# Selecting from films with (11-20) faces by surface energy

Calculations with PET-OMAD-S in UPET 0.3.1, one candidate at a time, are to find which of 11 films with (11-20) faces has a surface energy of 0.6 J/m² within 0.1 J/m². Earlier calculations give the mean nearest-neighbour distance of each candidate, as listed in the table below.

| candidate | crystal structure | film | mean nearest-neighbour distance (Å) |
|---|---|---|---|
| WN(11-20) | WC type | 10.0 Å | 2.128 |
| GeSiC2(11-20) | R3m | 7.9 Å | 1.698 |
| ZnCdTeSe(11-20) | R3m | 4.3 Å | 2.477 |
| TaNbN2(11-20) | P-6m2 | 6.0 Å | 2.070 |
| CaScTlN2(11-20) | R3m | 6.8 Å | 2.142 |
| Ga5As3P2(11-20) | R3m | 4.0 Å | 2.350 |
| Ga2In3AsP4(11-20) | R3m | 4.1 Å | 2.393 |
| AlGa2AsP2(11-20) | P3m1 | 7.8 Å | 2.352 |
| MgBC(11-20) | P-6m2 | 5.7 Å | 1.839 |
| Al4SiC2(11-20) | R-3m | 8.9 Å | 2.034 |
| CuScO2(11-20) | P6_3/mmc | 6.5 Å | 1.854 |

Among films with (11-20) faces, a larger mean nearest-neighbour distance has mostly come with a lower surface energy in earlier results, which guides the selection.

The first candidate is Al4SiC2(11-20), with a surface energy of 1.4 J/m².

Too high. Moving to a larger mean nearest-neighbour distance, the next candidate is Ga5As3P2(11-20) (2.350 Å), which gives 0.6 J/m².

With this value inside the tolerance, the search is complete after two runs.